Sequential PBEsol calculations in SIESTA 5.4.2 are used to identify, among 9 films that contain tin, a crystal with an ionisation energy of 4.74 eV within 0.07 eV. All structures had been relaxed with PBE prior to these calculations. Earlier calculations give the band gap of each candidate:

\begin{tabular}{lrrr}
\hline
candidate & crystal structure & film & band gap (eV) \\
\hline
MgSnP2(110) & I-42d & 4.2 Å & 1.48 \\
Sr2HfSnO6(100) & I4/m & 8.7 Å & 2.36 \\
GeSn2Te2Se(11-20) & P3m1 & 4.3 Å & 0.97 \\
SiGeSn(010) & Cm & 8.4 Å, H-capped & 1.20 \\
HgSnPN(11-20) & P3m1 & 3.9 Å & 1.35 \\
ZnSnN2(11-20) & R3m & 8.5 Å & 0.15 \\
HfSnO4(001) & P2\_1/c & 8.1 Å & 2.06 \\
Sn2PbS3(10-10) & P-3m1 & 14.5 Å & 0.69 \\
Rb2SnF6(10-10) & P-3m1 & 21.4 Å & 4.86 \\
\hline
\end{tabular}

For films that contain tin, a higher ionisation energy is mostly found together with a larger band gap, according to earlier results. Candidates are chosen accordingly.

For Rb2SnF6(10-10), the first candidate, the calculated ionisation energy is 7.14 eV. The next candidate, GeSn2Te2Se(11-20), has a smaller band gap of 0.97 eV, chosen because the last result was too high. Its result is 4.78 eV. The crystal therefore matches the target of 4.74 eV within tolerance, after two runs.